### Change in volume per atom of Sb (R-3m) as a function of pressure

This part of the data set records a search for the pressure that brings the change in volume per atom of Sb (R-3m) to -1.1 %, to within 0.1 %, using calculations with PBEsol in VASP. The settings available for runs are 0.5, 1, 1.5 and 2 GPa, and each run uses exactly one of them.

The initial run is made at 1 GPa and gives -2.2 %.

The value is below the target. Since one run alone does not tell in which direction to go, a second one follows at 1.5 GPa, giving -3.2 %.

According to a linear estimate based on the last two runs, the target is reached at about 0.45 GPa. The nearest available setting is 0.5 GPa, where the result is -1.1 %.

This meets the target of -1.1 % within the tolerance, and the search stopped after three runs in total.